### Finding the share of S replaced by Se that gives CuInS2 (P-4m2) a chosen lattice parameter a

We want to know at which share of S replaced by Se the lattice parameter a of CuInS2 (P-4m2) comes to 3.93 Å, allowing a deviation of 0.01 Å. Calculations with PBEsol in VASP give the answer. You may choose only among 0, 12.5, 62.5, 87.5 and 100 %, since no other settings can be run.

A first calculation at 62.5 % yields 4.02 Å.
The result lies too high. One point alone does not show the trend, so we add a run at 87.5 %, which yields 4.08 Å.
If we draw a straight line through the last two results, it meets the target at roughly 25 %. We use the closest setting, 12.5 %, and obtain 3.93 Å.
That is close enough to 3.93 Å, and no further runs are needed.